To find the biaxial strain in the (0001) plane that gives GaP (wurtzite) an in-plane stress of 1.43 GPa within 0.30 GPa, I ran r2SCAN calculations in the unnamed code. Settings other than -1.5, -0.75, +0.75 and +1.5 % cannot be run.

Run one, at −1.5 %: −3.38 GPa. The value so far is too low. Since more stretching needs more tensile stress, the next run was −0.75 %, which gave −1.64 GPa. A straight line through the last two runs reaches the target at about +0.57 %. The nearest available setting is +0.75 %, which gives 1.55 GPa. This meets the target of 1.43 GPa within the tolerance, and the search stops after three runs.